Which of 9 films that contain cadmium has an ionisation energy of 5.84 eV, within 0.06 eV? The ionisation energy is calculated for one candidate at a time, with r2SCAN in GPAW 26.7.0.

The band gap of each candidate is known from earlier calculations and is listed below.

```
candidate       crystal structure    film  band gap (eV)
CdSb(010)                    Pbca   8.3 Å            1.0
MgCdSe2(11-20)               R-3m   7.9 Å            1.0
CsCdBr3(10-10)           P6_3/mmc  19.8 Å            3.7
Cd5HgS6(010)                   Cm   6.3 Å            1.9
Cd2TeS(11-20)                 R3m   4.4 Å            2.4
CdSb2(100)                 Pna2_1  22.7 Å            1.0
CdSnAs2(110)                I-42d   8.6 Å            0.9
CdHgSeS(11-20)                R3m   4.2 Å            1.8
CdSeO4(100)                Pmn2_1  13.1 Å            2.8
```

The choice here is guided by earlier results for films that contain cadmium: a larger band gap mostly comes with a higher ionisation energy. We start with Cd5HgS6(010), which gives 5.99 eV. The result lies above the target. The next candidate therefore has a smaller band gap: CdHgSeS(11-20), at 1.8 eV, which gives 5.86 eV. This is the crystal that was sought, and no further candidates need to be checked.